Finding the share of In replaced by Al that gives GaInSb2 (C222) the lattice parameter c we want

Here is how I looked for the share of In replaced by Al that brings the lattice parameter c of GaInSb2 (C222) to 7.857 Å, within 0.010 Å. All runs used PBEsol in VASP. For the setting itself, the options are limited to 0, 33.3, 66.7 and 100 %.

Starting at 66.7 %, the calculation gave 7.738 Å. Since the value was too low and a single run gives no direction, I tried 0 % next and got 7.942 Å. Going by a straight line through the last two points, about 28 % should hit the target. The nearest setting, 33.3 %, gave 7.854 Å. That was close enough, so the search ended after three runs.